# Determination of the biaxial strain in the (0001) plane at which Cd2SeS (R3m) attains a target volume per atom

It was to be determined at which biaxial strain in the (0001) plane the volume per atom of Cd2SeS (R3m) comes to 26.89 Å³ within 0.04 Å³. Calculations were performed with VASP at the PBE+D3(BJ) level. Calculations can be performed only at the following settings: 0, +1, +2 and +3 %.

Initially, +3 % was used, and 27.77 Å³ was obtained.

A value that is too high has been obtained up to this point. Since stretching a crystal usually gives it more volume, the setting +1 % is selected next, and the result is 27.19 Å³.

The last two results, joined by a straight line, place the target at about 0.0 %. At 0 %, the nearest setting available, 26.91 Å³ was obtained.

This lies within the tolerance, and the search is ended.

All runs described above are listed in the table below in the order in which they were performed.

| strain (%) | volume per atom (Å³) |
|---|---|
| 3 | 27.77 |
| 1 | 27.19 |
| 0 | 26.91 |